Among 17 lanthanum-doped crystals, one is sought whose substitution energy equals 0.7 eV within 0.1 eV. Each candidate is calculated in turn with MACE-MPA-0 in MACE.

For each candidate, the change in volume per atom has already been calculated. These values are given in the table that follows.

```
candidate,crystal structure,defect,change in volume (%)
Ba3Si4,P4_2/mnm,"La-doped, cell of 28 atoms",-2.3
Sr2TiNbO6,I4/m,"La-doped, cell of 30 atoms",-0.1
SrTiO3,cubic perovskite,"La-doped, cell of 40 atoms",0.1
YScCo4B4,P4/mmm,"La-doped, cell of 40 atoms",1.7
Ba2SrTi3O9,Amm2,"La-doped, cell of 30 atoms",-2.0
ZrO2,I4_1/amd,"La-doped, cell of 54 atoms",2.2
Th5Bi3,P6_3/mcm,"La-doped, cell of 32 atoms",0.3
SrCd2As2,P-3m1,"La-doped, +1.2% biaxial strain in the (0001) plane, cell of 30 atoms",-1.1
Pa,fcc,"La-doped, cell of 27 atoms",0.6
ZrHfO4,Pban,"La-doped, cell of 24 atoms",5.3
CaH2,Pnma,"La-doped, cell of 24 atoms",2.8
MgZn3O4,P3m1,"La-doped, cell of 32 atoms",5.4
ThSbTe,P4/nmm,"La-doped, cell of 24 atoms",0.5
NbN,WC type,"La-doped, cell of 36 atoms",2.5
Li,bcc,"La-doped, cell of 54 atoms",1.5
YOs2,P6_3/mmc,"La-doped, cell of 36 atoms",0.6
In,bcc,"La-doped, cell of 32 atoms",-0.3
```

Earlier results for lanthanum-doped crystals show that those with a larger change in volume per atom mostly have a higher substitution energy. This guides the choice of candidates.

The first candidate is La-doped ThSbTe, whose substitution energy comes out as -0.8 eV.

This is too low, so the next candidate should have a larger change in volume per atom: La-doped NbN, with 2.5 %. It gives 2.5 eV.

A straight line through the last two results places the target at a change in volume per atom of about 1.4 %. Of the remaining candidates, La-doped Li comes nearest, with 1.5 %, and it gives 0.7 eV.

This is close enough to the target of 0.7 eV, and the search among the crystals ends here.